The question is which of 14 crystals of four elements has a band gap of 0.905 eV, within 0.200 eV. The band gap is calculated for one candidate at a time with LDA in CP2K 2026.2. The crystal structures had been relaxed beforehand with PBE.

The candidates and their known mean atomic masses are listed below.

| candidate | structure | mean atomic mass (u) |
|---|---|---|
| YScAlN3 | P3m1 | 33.81 |
| CdPbTeSe | R3m | 131.55 |
| RbAlSiO4 | P6_3 | 29.22 |
| MnAlNiSi | F-43m | 42.17 |
| AlGaBAs3 | P3m1 | 55.38 |
| TiMnBiAs | P3m1 | 96.68 |
| YSc2In2N5 | Imm2 | 47.85 |
| Na2AgBi3S6 | C2/m | 81.10 |
| Mn2CuAgAs2 | P2_1/m | 71.86 |
| LaYAl2O6 | P4/mmm | 37.78 |
| CaZn4CdO6 | Cm | 42.50 |
| Cd4TeSe2S | Pm | 95.91 |
| Zr2SiGeO8 | I-4 | 34.26 |
| AlGa2InO6 | Cm | 37.72 |

This search draws on earlier results for crystals of four elements. In those, the band gap was mostly smaller when the mean atomic mass was higher. The next candidate is chosen accordingly.

1. The search starts with Cd4TeSe2S. The result is 0.000 eV.
2. The target is higher. Hence Na2AgBi3S6 is tried, whose mean atomic mass is lower at 81.10 u. Its value is 0.617 eV.
3. If the last two results are joined by a straight line, the target corresponds to a mean atomic mass of roughly 74.19 u. Among those not yet calculated, Mn2CuAgAs2 (71.86 u) is nearest, and the result is 0.000 eV.
4. The step to Mn2CuAgAs2 went the wrong way. The rule of thumb does not always hold. The mean atomic mass is one factor among others. A result that is too low calls for a lower mean atomic mass. The candidate AlGaBAs3 has 55.38 u. It yields 0.000 eV.
5. The result falls short. Next comes LaYAl2O6, with a lower mean atomic mass of 37.78 u. The calculation gives 2.910 eV.
6. The linear estimate from the last two results is a mean atomic mass of roughly 49.91 u. YSc2In2N5, with 47.85 u, is the closest of those left, and its result is 0.868 eV.

This crystal meets the target of 0.905 eV. The search ends here.